## The formation energy of crystals that contain nitrogen: a targeted search

Among 16 crystals that contain nitrogen, a crystal is sought whose formation energy equals -1.7913 eV/atom to within 0.0500 eV/atom. Candidates are calculated one after the other with PET-MAD-S 1.6+D3(BJ) in UPET 0.3.1.

For each candidate, the mean nearest-neighbour distance has been obtained in earlier calculations. These values are as follows.

| candidate | mean nearest-neighbour distance (Å) |
|---|---|
| Al3GaPN3 (P6_3mc) | 1.96 |
| YSc2AlN4 (P2/m) | 2.20 |
| Al5GaN6 (P3m1) | 1.89 |
| Sc2GaIn3N6 (Cm) | 2.20 |
| Sc2GaN3 (Immm) | 2.16 |
| Sc3Al4GaN8 (R-3m) | 2.07 |
| Ca2NF (P-3m1) | 2.43 |
| Si2CN4 (Aea2) | 1.49 |
| Ge2SiN4 (P2_1/m) | 1.77 |
| Si3GeSn2N8 (Pm) | 1.80 |
| BaCaNCl (R3m) | 2.66 |
| Y3Sc2GaN6 (Cm) | 2.15 |
| Sc2Al3GaN6 (Cm) | 2.04 |
| Sc2InN3 (P2_1/m) | 2.23 |
| YAl2GaN4 (Pmm2) | 2.03 |
| AlInB6P4N4 (Pm) | 1.71 |

Among crystals that contain nitrogen, a larger mean nearest-neighbour distance has mostly gone with a lower formation energy in earlier results, and the search makes use of this.

A first calculation for Ca2NF yields -2.2406 eV/atom. This is too low, so a crystal with a smaller mean nearest-neighbour distance is taken next: YSc2AlN4, whose mean nearest-neighbour distance is 2.20 Å. It gives -1.8694 eV/atom. A straight line through the last two results puts the target at a mean nearest-neighbour distance of about 2.15 Å. Of the remaining candidates, Y3Sc2GaN6 comes nearest (2.15 Å), and it gives -1.7640 eV/atom. This candidate meets the target of -1.7913 eV/atom: Y3Sc2GaN6 gives -1.7640 eV/atom. The search required three runs.